Dependence of the strain normal to the plane of ZnCd2SeS2 (I-4m2) on biaxial strain in the (001) plane

The aim is to find the biaxial strain in the (001) plane for which ZnCd2SeS2 (I-4m2) has a strain normal to the plane of -1.383 %, to within 0.100 %. Calculations with PBEsol, carried out in VASP, serve this purpose. Results can be obtained at -1, -0.5, +0.5 and +1 %, and at no other settings.

The first run, at +0.5 %, gives -0.690 %. The result so far is too high. The relation that a crystal that is stretched in a plane usually gets thinner across it determines the side on which the search continues, and the calculation at +1 % yields -1.386 %. The value falls within the accepted tolerance, which brings the search to an end after two runs.